Calculations with PBE in VASP 6.6.1 were used to find the thickness of a film with (110) faces at which HfC (zinc blende) attains an electron affinity of 2.985 eV, within 0.009 eV. Results can be obtained at 3.6, 7.1, 10.7 and 14.3 Å, and at no other settings.

The first run, at 7.1 Å, gave 3.023 eV. The result exceeds the target. Since one run cannot indicate the direction, a further run was made at 14.3 Å, which yielded 2.980 eV. The value agrees with the target of 2.985 eV within the tolerance, and the search was therefore stopped after two runs.